The question is at which pressure the density of AlInAs2 (R3m) comes to 4.847 g/cm³, within 0.030 g/cm³. It was answered by calculations with PBE+D3(BJ) using CP2K. Calculations can be performed only at the following settings: 0, 2, 4 and 8 GPa.

The calculation at 0 GPa, the first of the series, gave 4.724 g/cm³.

Because pressure raises the density, a value that is too low indicates on which side the next setting should lie. Accordingly, 2 GPa was tried, with a result of 4.868 g/cm³. As this falls within the tolerance, no further settings were examined.